Calculations with r2SCAN in VASP 6.6.1 are used to answer one question: at which pressure does HfTiV4H8 (I-4) reach a lattice parameter a of 5.22 Å, within 0.01 Å? Only a fixed set of settings can be run: 0, 4, 8 and 16 GPa.

Our first run is at 0 GPa. It yields 5.29 Å. Here the result is too high. Since pressure usually shortens the lattice parameters, we can tell where to look rather than guess. The next run uses 8 GPa, and it yields 5.22 Å. This is within the tolerance of the target, so the search ends after two runs.